Matching a target density within crystals of space group C2/m

Among 16 crystals of space group C2/m, we look for one with a density of 6.605 g/cm³ within 0.200 g/cm³, calculating candidates one at a time with PET-OMat-S+D3(BJ) in UPET 0.3.1.

Known values of mean atomic mass for the candidates are given below.

| candidate | mean atomic mass (u) |
|---|---|
| Sc3GaN4 | 32.6 |
| Sc3AlN4 | 27.2 |
| CaMg2Cl6 | 33.5 |
| Mg2SnBr6 | 71.9 |
| AlCl3 | 33.3 |
| Ca2Ti3O8 | 27.1 |
| Mo2SeS3 | 61.2 |
| As2Te2Se | 96.8 |
| MgZnBr4 | 68.2 |
| MgZnCl4 | 38.6 |
| Ag2BiAsS4 | 78.5 |
| HfSn3S8 | 65.9 |
| Cd2As2O7 | 44.2 |
| Sc3InN4 | 38.2 |
| AuBiCl4 | 91.3 |
| GaAuCl4 | 68.1 |

Earlier results for crystals of space group C2/m show that those with a higher mean atomic mass mostly have a higher density, which guides the choice.

For the first candidate, Ca2Ti3O8, the density is 3.645 g/cm³. Since the result is too low, we turn to a higher mean atomic mass and take Ag2BiAsS4 (78.5 u). It gives 6.545 g/cm³. This result is within tolerance of the target, so this is the crystal sought.